**Selecting from crystals that contain silver by formation energy**

We have 12 crystals that contain silver and want one with a formation energy of −0.249 eV/atom, give or take 0.030 eV/atom. The formation energy is calculated with PBE, using GPAW 26.7.0, for one crystal at a time. The table below lists the volume per atom of each candidate, taken from earlier calculations.

| candidate | volume per atom (Å³) |
|---|---|
| AlAgAu (R3m) | 17.36 |
| NaAgTe (P4/nmm) | 26.13 |
| Li2Cd4AgAu (R3m) | 18.78 |
| Ti2AlAg (P4/mmm) | 16.63 |
| Ag2AuSn (Amm2) | 19.49 |
| AgMo (Cmmm) | 16.43 |
| RbAgBr2 (P-3m1) | 32.49 |
| In8AgAu (C222) | 25.90 |
| Ag3PS4 (I-42m) | 22.21 |
| CsAgO (I4/mmm) | 28.53 |
| Ga6AgPd (P4/mmm) | 19.00 |
| Al2CuAg (Cm) | 15.44 |

For crystals that contain silver, earlier results give a useful rule: the volume per atom and the formation energy mostly move in opposite directions, so a larger volume per atom points to a lower formation energy. We let this guide the search.

We start with Ti2AlAg. Its formation energy is −0.194 eV/atom. To bring the result down, we pick a crystal with a larger volume per atom, namely Li2Cd4AgAu at 18.78 Å³. The calculation gives −0.234 eV/atom. So this crystal fits the target within the tolerance, and we stop here.